Searching crystals that contain zirconium for a chosen maximum zone-centre phonon frequency without LO shift

This search goes through 15 crystals that contain zirconium to find one with a maximum zone-centre phonon frequency without LO shift of 236.31 cm⁻¹, within 20.00 cm⁻¹. The maximum zone-centre phonon frequency without LO shift is calculated with PBEsol in the unnamed code, one candidate at a time.

Before we start, let's look at the volume per atom of each candidate, as found in earlier calculations.

```
candidate   structure  volume per atom (Å³)
ZrNbMo2N4      P4/mmm                 10.50
Ca2ZrGeO6        Amm2                 12.76
ZrTi2Pb3O9       Pmm2                 13.32
Sr2ZrTiO6        I4/m                 12.71
Ca3ZrHf2O9     P4/mmm                 13.60
ZrHfTi2N4        Pmm2                 10.47
Zr2SnPbO6      P4/mmm                 14.14
Ba3ZrPb2O9      P-3m1                 15.25
Zr2TaWN2         P4mm                 14.45
ZrTiS4           P2/c                 20.92
ZrCr2N3        I4/mmm                  9.90
ZrTiMoC        P6_3mc                 14.88
ZrCdCu2Te4       Aem2                 29.25
ZrNiGe         P6_3mc                 15.52
ZrHfAsC          P3m1                 15.79
```

Since earlier results for crystals that contain zirconium show that a larger volume per atom mostly comes with a lower maximum zone-centre phonon frequency without LO shift, the volume per atom gives us a hint about where to look.

1. First on the list is Sr2ZrTiO6, which gives a maximum zone-centre phonon frequency without LO shift of 807.21 cm⁻¹.
2. The value lies above the target. A crystal with a larger volume per atom is therefore next: ZrTiS4, whose volume per atom is 20.92 Å³. It gives 401.52 cm⁻¹.
3. That is too high, so next is a crystal with a larger volume per atom: ZrCdCu2Te4, at 29.25 Å³. It gives 226.72 cm⁻¹.

Here we have found the crystal we wanted, after three runs.